The aim was a minimum direct gap of 0.429 eV for SiGe3 (P3m1), to within 0.006 eV, by adjusting the shear strain between [1-100] and [0001]. The calculations used MS2 in VASP. Structural relaxation was carried out separately, with PBEsol, prior to these calculations. The available settings are limited to 0, +1.8, +3.6 and +5.4 %, so the answer has to be taken from among these.

At 0 %, the calculation gives 0.449 eV. Since the starting point was an extreme setting and the result was too high, the search can only move in one direction. The next candidate is +3.6 %, and it yields 0.382 eV. Linearly, the target would be reached at about +1.1 %. The nearest setting available is +1.8 %, and it yields 0.425 eV. This agrees with 0.429 eV within the tolerance, so no further runs are needed.